A target formation energy among crystals that contain gallium

Here there are 15 crystals that contain gallium, and the goal is the one whose formation energy comes to -0.178 eV/atom, within 0.030 eV/atom. Each candidate is calculated separately with PET-OMAD-S+D3(BJ), using UPET.

Here is the mean nearest-neighbour distance for each candidate, taken from earlier calculations:

| candidate | mean nearest-neighbour distance (Å) |
|---|---|
| AlGa3P4 (P-43m) | 2.336 |
| ScGaAs2 (P3m1) | 2.482 |
| AlGa2BiN4 (Pm) | 1.950 |
| Ga5InN6 (P3m1) | 1.948 |
| Ga4PN3 (Imm2) | 1.959 |
| GaInAsP (P3m1) | 2.432 |
| AlGaInAs3 (Cm) | 2.456 |
| AlGa2As2P (I-4m2) | 2.388 |
| Y2Al2Ga3N7 (R3m) | 2.142 |
| YAlGa2N4 (Pm) | 1.930 |
| AlGaPN (P3m1) | 2.043 |
| Ga5In3N8 (P3m1) | 1.977 |
| GaInP2 (Amm2) | 2.390 |
| Ga4In4As3P5 (Amm2) | 2.413 |
| ScAl3Ga4N8 (Pm) | 1.911 |

For crystals that contain gallium, earlier results show that the mean nearest-neighbour distance and the formation energy mostly rise together, with a larger mean nearest-neighbour distance going along with a higher formation energy, and that guides the search. The first calculation is for Ga4In4As3P5, and the result is -0.219 eV/atom. The value is too low. The next choice is therefore GaInAsP, which has a larger mean nearest-neighbour distance of 2.432 Å, and its result is -0.195 eV/atom. So this is the crystal we were looking for.